## A search through crystals that contain selenium for a wanted minimum direct gap

This part of the report searches 14 crystals that contain selenium for one with a minimum direct gap of 2.041 eV, within 0.060 eV, and the minimum direct gap of each candidate is calculated in turn with PBEsol+U in VASP. For the structures, I used geometries that had been relaxed earlier with r2SCAN. The mean atomic mass of every candidate is already known and is listed in the table below.

```
candidate    structure  mean atomic mass (u)
Cd2SeS             R3m                 83.96
Zn4TeSe2S           Cm                 72.39
Cd4Pb2Se3S3       P3m1                 99.76
ZnCdSe2         Pmc2_1                 83.93
Zn2Cd4Se3S3       P3m1                 76.12
Zn2SeS             R3m                 60.45
Mg2SeS             R3m                 39.91
ZnCdSe2         Pmn2_1                 83.93
Mg2Cd4Se3S3       P3m1                 69.28
MgSc4ZnSe8       F-43m                 64.38
MgZnSeS           P3m1                 50.18
Zn2BeSe2S         P3m1                 54.96
Zn2CdSe2S         P3m1                 72.20
Cu2SiSe3            Cc                 65.35
```

For crystals that contain selenium, earlier results indicate that a higher mean atomic mass usually goes together with a smaller minimum direct gap. This helped in deciding which candidate to try.

The first candidate is ZnCdSe2 (Pmc2_1), whose minimum direct gap comes out as 0.885 eV.

As this is too low, a crystal with a lower mean atomic mass was needed, so Zn2BeSe2S (mean atomic mass of 54.96 u) came next and gave 2.052 eV.

This value is sufficiently close to the target, so this crystal is the one the search was aiming for.